I want to find the strain along [1-100] under uniaxial stress at which the mean nearest-neighbour distance of CoPtO2 (R-3m) reaches 1.9035 Å, within 0.0006 Å, using PBEsol calculations in the unnamed plane-wave code. My runs have to be done at one of -3, -2, -1 and 0 %.

At 0 % the result is 1.9120 Å.

Result is too high. From physics, stretching a crystal usually moves its atoms apart. Next I ran -2 %, and it gave 1.9035 Å. Close enough to 1.9035 Å. Search done.